Which number of layers gives AlN (P-6m2) a minimum direct gap of 3.07 eV, within 0.01 eV, is the question here, and calculations with rVV10 in the unnamed plane-wave code settle it. Runs are available at 1, 2, 3 and 4 layers and at no other settings.

A first run at 1 layer returns 3.47 eV.

With the first run at the edge of the range and its value too high, every remaining candidate lies on one side. The search turns to 2 layers and obtains 3.09 eV.

We continue in the same direction to 3 layers, since the last step did not go far enough. It gives 3.07 eV.

This is within the tolerance of the target value, so the search ends.